The aim is to find, among 10 crystals of space group Pmc2_1 that contain silicon, one with a longitudinal speed of sound of 5.24 km/s, within a tolerance of 0.04 km/s. The calculations use MACE-MPA-0 in MACE and are done one candidate at a time.

The following table lists the known mean atomic mass of each candidate.

| candidate | mean atomic mass (u) |
|---|---|
| TiTaSi2 | 71.25 |
| ZrNiSi2 | 51.52 |
| Ru2SiGe | 75.71 |
| ZrHfSiC | 77.45 |
| NiIrSi2 | 76.77 |
| Ti2NiPdSi2 | 52.84 |
| CoIrSi2 | 76.83 |
| PdPtSiGe | 100.55 |
| VPt2Si3 | 87.56 |
| NiPdSiGe | 66.46 |

Earlier results for crystals of space group Pmc2_1 that contain silicon show that those with a higher mean atomic mass mostly have a lower longitudinal speed of sound. This guides the choice of the next candidate.

First we calculate TiTaSi2, which gives 6.07 km/s.

Since the result exceeds the target, the next choice is VPt2Si3, whose mean atomic mass of 87.56 u is higher. It yields 5.23 km/s.

The search therefore ends with this crystal.